Search over pressure for a target lattice parameter a of AlGa5Sb6 (P3m1)

For AlGa5Sb6 (P3m1), the question was at which pressure its lattice parameter a would equal 4.3115 Å, within 0.0060 Å. It was answered with r2SCAN calculations run in VASP 6.6.1. The settings open to the runs were limited to 0, 1.5, 3, 4.5 and 6 GPa.

The search began at 0 GPa, which gave 4.3472 Å. The value so far was too high. Since pressure usually shortens the lattice parameters, the next run used 3 GPa, which gave 4.2758 Å. From the last two runs, a linear estimate placed the target near 1.5 GPa. The closest setting that could be used was 1.5 GPa, where the value was 4.3090 Å. This met the target within the tolerance. In all, three runs were made.